This section searches 11 crystals of space group Amm2 for a maximum atomic spin moment of 2.62 μB, with a tolerance of 0.20 μB. The maximum atomic spin moment of each candidate is computed in turn with VASP at the PBE+U level.

Values of the volume per atom from earlier calculations are available for the candidates and are summarised below.

| candidate | volume per atom (Å³) |
|---|---|
| KCoF4 | 15.69 |
| Sr3CrRuO7 | 13.28 |
| CaV2PbO6 | 13.42 |
| Na4FeCu3F12 | 13.46 |
| Ca4ZrMn3O12 | 11.76 |
| Na2Co2C3O9 | 13.51 |
| SrTa4V2O16 | 12.60 |
| Gd5Ga2P | 26.08 |
| Ca3LaCr2O8 | 12.61 |
| Eu4Si3GeSn2 | 26.03 |
| LiGd4Mg3Cd4 | 24.98 |

Earlier results for crystals of space group Amm2 show that those with a larger volume per atom mostly have a larger maximum atomic spin moment. This was used to guide the choice.

Starting with Eu4Si3GeSn2, the calculated maximum atomic spin moment is 6.73 μB.

The result is too high, so a crystal with a smaller volume per atom is chosen next: KCoF4, with 15.69 Å³. It gives 3.27 μB.

From the last two results, a linear estimate gives roughly 13.75 Å³ for the volume per atom. The candidate left that comes nearest is Na2Co2C3O9 (13.51 Å³). It gives 2.70 μB.

Since the result agrees with 2.62 μB, this crystal is the one that was looked for.